### Search over biaxial strain in the (001) plane for the target maximum zone-centre phonon frequency without LO shift of MgF2 (rutile)

This search looks for the biaxial strain in the (001) plane at which the maximum zone-centre phonon frequency without LO shift of MgF2 (rutile) comes to 548.73 cm⁻¹, within 2.00 cm⁻¹, using PBEsol in VASP. The search is limited to the settings -3, -2, -1 and 0 %.

At 0 %, the first calculation yields 507.03 cm⁻¹. An extreme setting gives the first value, and that value is too low. The search therefore continues on the one remaining side with −1 %, which returns 520.37 cm⁻¹. From a linear estimate on the last two points, the target lies at about −3.1 %. The run at the nearest setting, −3 %, gives 548.53 cm⁻¹. This value falls within the tolerance, and the search concludes.

The table below lists all runs described above in the order in which they were made.

```
strain (%)  max. phonon at Γ, no LO shift (cm⁻¹)
0                                         507.03
−1                                        520.37
−3                                        548.53
```